Looking for the strain along [111] under uniaxial stress that gives Al4Sb3P (P-43m) a band gap of 1.33 eV (within 0.01 eV). Using HSE06@PBE in GPAW 26.7.0. Before these runs, all structures were relaxed with PBEsol. We can compute at 0, +1, +2 and +3 % and at no other settings.

Started at 0 %. Result: 1.45 eV.

The value from the first run was too high. That run was already at an end of the available settings. So the search moves to the one side left. Next is +1 %, with 1.40 eV.

From a straight line through the last two results: about +2.4 %. Nearest setting, +2 %, gives 1.33 eV.

That is within the tolerance. We stop here.